## Search over share of F replaced by O for a target gap between filled and empty levels of MgF2 (rutile)

This search looked for the share of F replaced by O that brought the gap between filled and empty levels of MgF2 (rutile) to 4.19 eV, within 0.07 eV, using HSE06 calculations in the unnamed plane-wave code. No runs were possible at settings other than 0, 3.12, 6.25 and 12.5 %.

The first run, at 6.25 %, gave 4.39 eV. Since the result was too high and a single run did not show the direction, 3.12 % was tried next. The value there was 4.44 eV. The direction proved wrong, and the search went to 12.5 % on the other side, where the value was 4.04 eV. The search ended without a match. Settings 6.25 % and 12.5 % are neighbours, and their results bracketed 4.19 eV, yet both fell outside the tolerance. 12.5 % came closest at 4.04 eV, and linear interpolation placed the target near 9.8 %.